## Searching selenium-doped crystals that contain bismuth for a target change in volume per atom

To find which of 10 selenium-doped crystals that contain bismuth reaches a change in volume per atom of −1.4 % within 0.1 %, the candidates are calculated one after another with VASP 6.6.1 at the PBEsol level.

For each of the candidates, the distance to the site's neighbours has already been calculated in earlier work, and these values are collected in the table below.

| candidate | crystal structure | defect | mean distance to neighbours (Å) |
|---|---|---|---|
| Tl2BiSb | P4/mmm | Se-doped, cell of 32 atoms | 3.40 |
| Si3Bi2O9 | P6_3/m | Se-doped, cell of 28 atoms | 2.25 |
| B3BiSbAs | P3m1 | Se-doped, cell of 24 atoms | 2.26 |
| PtBiTe | P2_13 | Se-doped, cell of 24 atoms | 2.71 |
| BaMg2Bi2 | P-3m1 | Se-doped, cell of 30 atoms | 2.83 |
| Ga5BiAs4 | Imm2 | Se-doped, cell of 30 atoms | 2.58 |
| LaBiTe2O | P4/nmm | Se-doped, cell of 30 atoms | 2.66 |
| YNiBi | half-Heusler | Se-doped, cell of 24 atoms | 2.74 |
| K3Bi | P6_3/mmc | Se-doped, cell of 24 atoms | 3.81 |
| Al2Bi2Te3 | R-3m | Se-doped, cell of 28 atoms | 2.54 |

The choice of candidates was guided by earlier results for selenium-doped crystals that contain bismuth, in which a larger distance to the site's neighbours is mostly accompanied by a smaller change in volume per atom.

1. Calculated first, Se-doped PtBiTe has a change in volume per atom of −1.1 %.
2. Too high a result leads next to Se-doped YNiBi, whose distance to the site's neighbours of 2.74 Å is larger, and the calculation gives −1.5 %.

With a result of −1.5 %, Se-doped YNiBi satisfies the target of −1.4 %, and the search ends after two runs.